This search goes through 9 crystals of space group R3m to find one with a minimum optical phonon frequency of 54 cm⁻¹, within 3 cm⁻¹. Candidates are calculated one by one with PBEsol, using the unnamed code. Each candidate's volume per atom is known from earlier calculations. The values are:

```
candidate   volume per atom (Å³)
VWCO                        10.2
Zn3AlInO6                   11.4
ZrTaNbVC4                   10.8
Al2SbAs                     25.9
GaAl3N4                     10.7
Li4MgHg2Ge                  17.1
Cu3AsSe3S                   20.2
Zn2TeS                      23.4
GaIn4As5                    27.1
```

Among crystals of space group R3m, a larger volume per atom mostly goes with a lower minimum optical phonon frequency, as earlier results show. We use this to choose among the candidates.

Candidate 1 is Cu3AsSe3S, with a calculated minimum optical phonon frequency of 60 cm⁻¹.

The result is above the target. The next choice is a crystal with a larger volume per atom: Zn2TeS, at 23.4 Å³. It gives 51 cm⁻¹.

No further crystals need to be checked, because this result is within the tolerance. This crystal is the one that was looked for.